## Determination of the pressure at which Ga3B2SbAs3N3 (P31m) attains a specified lattice parameter a

For Ga3B2SbAs3N3 (P31m), runs with r2SCAN in VASP were used to locate the pressure that gives a lattice parameter a of 6.046 Å ± 0.004 Å. Results exist for the settings 0, 1.5, 3 and 4.5 GPa only. Intermediate settings were not computed.

At 4.5 GPa, the initial calculation yields 5.988 Å. As pressure usually shortens the lattice parameters, and the value obtained so far was too low, the search continued with 3 GPa. The result was 6.015 Å. From the last two points, a linear estimate puts the target at roughly 1.3 GPa. The nearest setting is 1.5 GPa, where the result is 6.043 Å. This value lies within the tolerance of the target, and the search stops after three runs.